The target is an effective electron mass of 0.77 mₑ, within 0.02 mₑ. There are 8 crystals that contain zirconium to choose from. Candidates are calculated one by one, using PBEsol in VASP 6.6.1. The table below shows the band gap for each candidate. These values come from earlier calculations.

| candidate | band gap (eV) |
|---|---|
| ZrSi4GeO12 (C2) | 4.74 |
| ZrSiGe4N8 (R3m) | 1.82 |
| ZrSi2Ge4SnO16 (Cm) | 2.06 |
| ZrGe2SnO6 (I4mm) | 1.58 |
| NaScZr2O6 (Pmm2) | 2.94 |
| CaZr3Pb2O9 (Amm2) | 3.08 |
| Li4ZrTiO6 (C2) | 2.95 |
| BaCaZrTiO6 (F-43m) | 2.37 |

Among crystals that contain zirconium, a larger band gap mostly goes with a larger effective electron mass. Earlier results show this. We use it to pick the next candidate. Start with Li4ZrTiO6. The calculation gives 0.99 mₑ. The result is above the target. A crystal with a smaller band gap is needed. ZrSi2Ge4SnO16 has a band gap of 2.06 eV, and it gives 0.32 mₑ. The last two results define a straight line. That line meets the target at a band gap near 2.66 eV. So NaScZr2O6 is next, at 2.94 eV. It yields 0.78 mₑ. The search ends here. This crystal is the one sought.